### Setting the Fermi velocity of ScB2 (P6/mmm) by varying the pressure

Calculations with PBE in GPAW 26.7.0 are used to find the pressure at which ScB2 (P6/mmm) has a Fermi velocity of 6.04 ×10⁵ m/s, to within 0.01 ×10⁵ m/s. Calculations are available for 0, 1.5, 3 and 6 GPa only.

A first run at 0 GPa gives 5.97 ×10⁵ m/s. The first run was made at the extreme setting and gave a value that is too low, so only settings on one side remain. The next run, at 3 GPa, gives 6.01 ×10⁵ m/s. A straight line through the last two runs reaches the target at about 5.3 GPa. The nearest available setting, 6 GPa, gives 6.05 ×10⁵ m/s. This is within the tolerance, and the search is ended.